### Finding the strain along [100] under uniaxial stress at which Si5Ge3 (Pm) reaches a set minimum direct gap

At which strain along [100] under uniaxial stress does the minimum direct gap of Si5Ge3 (Pm) reach 0.599 eV, within 0.020 eV? We answer this with HSEsol calculations in VASP. These calculations start from structures that had already been relaxed with PBE. The settings available for the runs are -2.4, -1.6, -0.8 and 0 %, and no others.

At 0 %, the first result is 0.801 eV. The value from the first run, made at the extreme setting, is too high. With only one direction left, we take -1.6 % next. The result is 0.593 eV. The value lies within the tolerance of the target, so no further runs are needed.